## Finding the thickness of a film with (110) faces that gives GaAs (zinc blende) a chosen electron affinity

Calculations with PBE+D3(BJ) in VASP 6.6.1 seek the thickness of a film with (110) faces at which the electron affinity of GaAs (zinc blende) equals 3.678 eV, within 0.020 eV. The calculations used structures relaxed beforehand with PBEsol. Calculations are available only at 4, 8, 12.1 and 16.1 Å.

A first calculation at 16.1 Å yields 4.009 eV. A result that is too high at an extreme setting leaves settings on one side only. The search therefore continued with 12.1 Å. This run gave 3.999 eV. The step went in the right direction but fell short. At 8 Å, further along, the value is 3.952 eV. The target is still further on. The next run is made at 4 Å. It gives 3.670 eV. This is close enough to the target. The search took four runs in all.